**Finding the biaxial strain in the (11-20) plane that gives MoSe2 (P6_3/mmc) a chosen refractive index at 589 nm**

Goal: a refractive index at 589 nm of 4.43 for MoSe2 (P6_3/mmc), within 0.01, by choosing the biaxial strain in the (11-20) plane. Method: LAK, run in VASP. Before these calculations, all structures had been relaxed with HSE06+D3. Only the settings 0, +0.8, +1.6 and +2.4 % are open to us.

At 0 %, the first run yields 4.49. The first run used an extreme setting. Its value is too high. Only settings on one side remain. The next run uses +0.8 %. It gives 4.43. The target was 4.43. This result lies within the tolerance, so we stop after two runs.